Which of the 9 crystals of space group P3m1 has a mean nearest-neighbour distance of 2.0534 Å, to within 0.0200 Å? The mean nearest-neighbour distance is calculated for one candidate at a time with PBEsol in VASP 6.6.1.

Below, the candidates are listed together with their mean atomic mass, which is known beforehand.

| candidate | mean atomic mass (u) |
|---|---|
| Cu5AuI6 | 106.3 |
| Ta5MoC3N3 | 89.9 |
| SiPbBi2 | 163.3 |
| Ta2V2CN | 81.6 |
| Si4GeSnC4 | 35.2 |
| AlGaAsP3 | 44.1 |
| HfCrC | 80.8 |
| MgZnCd2S4 | 55.3 |
| GaSb2N3 | 59.2 |

Earlier results for crystals of space group P3m1 show that those with a higher mean atomic mass mostly have a larger mean nearest-neighbour distance, and this guides the choice of the next candidate.

First, Ta5MoC3N3 is calculated, giving 2.1849 Å. The result lies above the target. We therefore move to a lower mean atomic mass and try HfCrC (80.8 u), which gives 2.0772 Å. As the value exceeds the target, a crystal with a lower mean atomic mass is chosen next. This is GaSb2N3, at 59.2 u, and the result is 2.0630 Å. That matches the target within the tolerance, and the search stops.